The task is to find, among 15 crystals of space group Pm that contain nitrogen, a crystal whose density is 5.595 g/cm³ to within 0.100 g/cm³. Each candidate is calculated separately using UPET 0.3.1 with PET-MAD-S 1.6. The candidates are listed below with their known values of mean atomic mass.

\begin{tabular}{lr}
\hline
candidate & mean atomic mass (u) \\
\hline
Al3Ga2InN6 & 34.9 \\
Hf3Si3N8 & 52.3 \\
Ge2SnN4 & 45.7 \\
AlGa3In4SbN7 & 57.2 \\
Zr5HfN4 & 69.1 \\
Ge3Sn3N8 & 49.0 \\
Al4Ga4SbN7 & 37.9 \\
HfSi4GeN8 & 34.0 \\
ZrSi3Ge2N8 & 30.9 \\
LuSbPNF2 & 63.3 \\
Al2Ga2AsP2N & 43.0 \\
ZrHfSi3GeN8 & 38.5 \\
TiSi4GeN8 & 24.6 \\
GeSn5N8 & 55.6 \\
AlB3N4 & 14.4 \\
\hline
\end{tabular}

Earlier results for crystals of space group Pm that contain nitrogen indicate that the density tends to be higher when the mean atomic mass is higher, so I chose candidates with this in mind. Starting with LuSbPNF2, I get 5.850 g/cm³ for the density. Above target, so the next candidate is GeSn5N8, with a lower mean atomic mass of 55.6 u. It gives 5.807 g/cm³. A straight line through the last two results puts the target at a mean atomic mass of about 17.6 u. Of the remaining candidates, AlB3N4 comes nearest (14.4 u), and it gives 3.150 g/cm³. From a linear estimate over the last two runs, the mean atomic mass should be about 52.3 u. The closest remaining candidate is Hf3Si3N8 at 52.3 u, which gives 6.596 g/cm³. Drawing a straight line through the two latest results suggests a mean atomic mass of roughly 41.3 u. The closest remaining crystal is Al2Ga2AsP2N, at 43.0 u, which yields 3.872 g/cm³. A straight line through the last two results puts the target at a mean atomic mass of about 48.9 u. Of the remaining candidates, Ge3Sn3N8 comes nearest (49.0 u), and it gives 5.615 g/cm³. This crystal is the one that matches the target of 5.595 g/cm³, so the search is complete.